Using PBE in FLEUR MaX-R8.1, the degree of spin polarisation near the Fermi level is calculated for one candidate after another, in order to find which of 13 crystals of space group P4/nmm reaches 30 % within 3 %. The table below lists the mean atomic mass of each candidate, which is already known.

| candidate | mean atomic mass (u) |
|---|---|
| NiCu | 61.1 |
| NiPd | 82.6 |
| NiPt | 126.9 |
| SmZnSi | 81.3 |
| PrSbTe | 130.1 |
| VMnP | 45.6 |
| LaCoPO | 61.2 |
| MnGaGe | 65.8 |
| CeAsS | 82.4 |
| Mn2As | 61.6 |
| CoCu | 61.2 |
| FeNi | 57.3 |
| MgMnGe | 50.6 |

The choice is guided by earlier results for crystals of space group P4/nmm: where the mean atomic mass is higher, the degree of spin polarisation near the Fermi level is mostly higher as well.

For Mn2As, the first candidate, the calculation gives 46 %.

Since the value is too high, a candidate with a lower mean atomic mass is chosen, namely VMnP (45.6 u). The calculation gives 28 %.

This crystal is therefore the one sought, and the search ends.